## Search over share of Si replaced by Ge for a target band gap of Li2Si2O5 (Ccc2)

The task is to find the share of Si replaced by Ge at which Li2Si2O5 (Ccc2) has a band gap of 4.165 eV, within 0.090 eV. The calculations use LDA in VASP. Runs are possible only at 0, 25, 50, 75 and 100 %.

The search begins at 75 %, which gives 3.753 eV.

This is below the target. To learn which way to go, a second run is made at 25 %. It gives 4.590 eV.

Joined by a straight line, the last two runs reach the target at about 50 %. So the next run is at 50 %, the nearest setting available. It gives 4.220 eV.

This is within the tolerance of the target. The search ends with three runs in total.

All runs are listed below in the order they were made.

| share replaced (%) | band gap (eV) |
|---|---|
| 75 | 3.753 |
| 25 | 4.590 |
| 50 | 4.220 |